Using PBE in VASP 6.6.1, we look for the biaxial strain in the (001) plane at which the mean nearest-neighbour distance of ZrTiO4 (I-4m2) equals 1.9914 Å to within 0.0006 Å. Keep in mind that calculations are available only at -1.6, -0.8, 0, +0.8 and +1.6 %, so the answer has to be one of these settings.

Starting at 0 %, we find 1.9992 Å. So far the result is too high. Recall that stretching a crystal usually moves its atoms apart. Following that, we try −1.6 % next and obtain 1.9911 Å. This meets the target of 1.9914 Å within the tolerance, so no further runs are needed. An interpolation between the calculated points puts the exact value of 1.9914 Å at roughly −1.541 %.